Which of 12 crystals of three elements has a minimum direct gap of 0.85 eV, within 0.20 eV? To find out, the minimum direct gap is calculated with LDA in VASP 6.6.1, one candidate at a time. The structures themselves come from an earlier relaxation with r2SCAN.

The mean atomic masses of all candidates are known from the start:

```
candidate,structure,mean atomic mass (u)
Na3PO4,Pnma,20.49
Ca2SiO4,Pnma,24.61
GeSnN2,Ima2,54.84
ScAlN2,P4/mmm,24.99
CaSO4,Cmcm,22.69
Si7SnC8,Pm,25.71
SiC2N4,Pn-3m,15.45
Ag3PO4,Pnma,52.32
CdSnO3,Pnma,55.82
Ge2Sb2S5,Cm,61.01
GaIn4N5,R-3m,59.90
GaCuS2,I-42d,49.35
```

A pattern from earlier results for crystals of three elements helps here: those whose mean atomic mass is higher mostly have a minimum direct gap that is smaller.

We begin with Ag3PO4. Its minimum direct gap comes out as 0.16 eV. The value is below the target, so the next choice is GaCuS2, with a lower mean atomic mass of 49.35 u, and it gives 0.76 eV. This crystal meets the target, and the search stops here.